Target product of resistivity and mean free path for Ti (P6/mmm): a search over pressure

Using PBE in VASP, I look for the pressure at which Ti (P6/mmm) reaches a product of resistivity and mean free path of 15.1 ×10⁻¹⁶ Ω m², within 0.3 ×10⁻¹⁶ Ω m². The settings I can compute are limited to 0, 3, 6 and 12 GPa.

Run one, at 0 GPa: 15.9 ×10⁻¹⁶ Ω m².

My first run used the setting at one end of the range, and its result came out too high. That leaves only settings on one side, so I ran 3 GPa next, which gives 14.4 ×10⁻¹⁶ Ω m². Outcome: no suitable setting. 0 GPa and 3 GPa are neighbouring settings whose results enclose 15.1 ×10⁻¹⁶ Ω m², but each misses the tolerance. Best of the two is 3 GPa (14.4 ×10⁻¹⁶ Ω m²). By linear interpolation the target would be met at about 1.6 GPa.